## Target longitudinal speed of sound among crystals of two elements

The aim is to find, among 14 crystals of two elements, one with a longitudinal speed of sound of 7.4 km/s (tolerance 0.3 km/s). Candidates are calculated one by one using rev-vdW-DF2 in VASP 6.6.1.

The candidates and their volumes per atom, as obtained in earlier calculations, are as follows:

| candidate | structure | volume per atom (Å³) |
|---|---|---|
| MgSe2 | Pa-3 | 22.517 |
| HfN | rock salt | 11.508 |
| ZnO | rock salt | 9.989 |
| SnSe | rock salt | 27.354 |
| ZnO | P4_2/mnm | 12.690 |
| SiSe2 | I-42d | 25.615 |
| CdSe | wurtzite | 29.145 |
| SiC | zinc blende | 10.448 |
| SnS | rock salt | 24.529 |
| CdSe | zinc blende | 29.125 |
| TiN | rock salt | 9.462 |
| Pd3Pt | Cu3Au type | 14.998 |
| WO3 | P6/mmm | 15.261 |
| SiC | P6_3mc | 10.446 |

Earlier results for crystals of two elements show that those with a larger volume per atom mostly have a lower longitudinal speed of sound, and this guided the choice of candidates. First candidate: SiC (P6_3mc), 12.1 km/s. The value is above the target, so MgSe2 is chosen for its larger volume per atom of 22.517 Å³. Its result is 4.6 km/s. To bring the value up, a candidate with a smaller volume per atom is needed. WO3, whose volume per atom is 15.261 Å³, gives 7.3 km/s. As this is close enough to the target of 7.4 km/s, no further crystals were examined.